At which strain along [0001] under uniaxial stress does the transverse strain of ZrHf3CN3 (R3m) come to 0.138 %, within 0.030 %? The search answers this with PET-OMat-S calculations in UPET 0.3.1. Calculations are available only at -1, -0.5, +0.5 and +1 %.

Run 1 is at +0.5 % and gives -0.131 %. A result that is too low calls for a change of setting. The change is chosen because a crystal that is stretched in one direction usually shrinks across it. -0.5 % is taken next. It yields 0.136 %. The target of 0.138 % is reached within the tolerance. The search ends after two runs.